### Density of TaNb3CN3 (P4mm) tuned by share of Nb replaced by W

Calculations with LDA in VASP 6.6.1 were used to find the share of Nb replaced by W that brought the density of TaNb3CN3 (P4mm) to 15.019 g/cm³, within 0.300 g/cm³. Only the settings 0, 16.7, 66.7, 83.3 and 100 % were available for runs.

Started at 16.7 %. Result: 11.145 g/cm³. Too low. With only one point the direction was not known, so a second run followed at 0 %, giving 10.171 g/cm³.

A linear estimate placed the target at about 83 %. The run was made at 83.3 % instead, as the nearest possible setting, and gave 15.118 g/cm³. That met the target within the tolerance. The search was closed after three runs.